At which pressure does the density of SnSiO4 (P2) reach 4.2 g/cm³, within 0.1 g/cm³? This is answered with PBEsol calculations in VASP. The accessible settings are limited to 0, 1.5, 3 and 6 GPa, and no intermediate values can be run.

A first run at 1.5 GPa yields 4.4 g/cm³. Physically, pressure raises the density. The value so far being too high, the next run uses 0 GPa and produces 4.2 g/cm³. Here the result falls within the tolerance, which concludes the search.